The question is which of 13 crystals that contain tantalum has a longitudinal speed of sound of 5.8 km/s to within 0.1 km/s. The longitudinal speed of sound is obtained candidate by candidate from MACE-MPA-0 calculations in MACE 0.3.16.

Each candidate has already had its volume per atom calculated, and these earlier results are summarised below.

| candidate | volume per atom (Å³) |
|---|---|
| Na2Li2Ta3NbO12 (R3) | 11.8 |
| TaCo2Mo (Cmmm) | 13.6 |
| NaLiTa2O6 (R32) | 11.6 |
| TaNb4C2N3 (P-6m2) | 11.2 |
| TiTaGe2 (Immm) | 16.5 |
| Zr3Ta3Al2C4 (P3m1) | 14.4 |
| SrTaRu2Si2 (P4mm) | 19.8 |
| TaCd2SbAs4 (Pmm2) | 28.7 |
| Ba2ZrTaO6 (Fm-3m) | 14.8 |
| Ba2TaRuO6 (P4/mmm) | 14.0 |
| TaBi2SbO8 (Immm) | 14.7 |
| TaNbC2 (Pmm2) | 11.7 |
| Y2TaAsO8 (Cm) | 12.5 |

To decide which candidate to try, we rely on earlier results for crystals that contain tantalum, in which those with a larger volume per atom mostly have a lower longitudinal speed of sound.

1. We start with TiTaGe2 and obtain a longitudinal speed of sound of 5.2 km/s.
2. As this falls short, the next choice is Ba2TaRuO6, whose volume per atom of 14.0 Å³ is smaller, and its result is 5.7 km/s.

This crystal satisfies the target of 5.8 km/s, which ends the search.